Looking through crystals of space group I-42d for a given transverse speed of sound

Of 11 crystals of space group I-42d, I want the one whose transverse speed of sound is 1.786 km/s, within 0.060 km/s. Calculations with r2SCAN in GPAW 26.7.0 are done for one candidate at a time. The mean nearest-neighbour distance of each candidate is known from earlier calculations and is listed below.

\begin{tabular}{lr}
\hline
candidate & mean nearest-neighbour distance (Å) \\
\hline
SiSe2 & 2.2915 \\
MgGeAs2 & 2.4827 \\
SnS2 & 2.4071 \\
Ga2GeS & 2.4232 \\
GeSe2 & 2.3710 \\
BeSiAs2 & 2.2870 \\
NaAlTe2 & 2.7457 \\
GaAgTe2 & 2.6736 \\
NaAlSe2 & 2.5187 \\
Ga2GeSe & 2.4581 \\
TlAgS2 & 2.5521 \\
\hline
\end{tabular}

Earlier results for crystals of space group I-42d show that those with a larger mean nearest-neighbour distance mostly have a lower transverse speed of sound. This guides the choice of the next candidate.

1. First candidate: BeSiAs2, with a transverse speed of sound of 3.944 km/s.
2. The result is above the target. I turn to a crystal with a larger mean nearest-neighbour distance, GaAgTe2 (2.6736 Å), which gives 1.762 km/s.

With this, the crystal that meets the target of 1.786 km/s is found, and the search ends.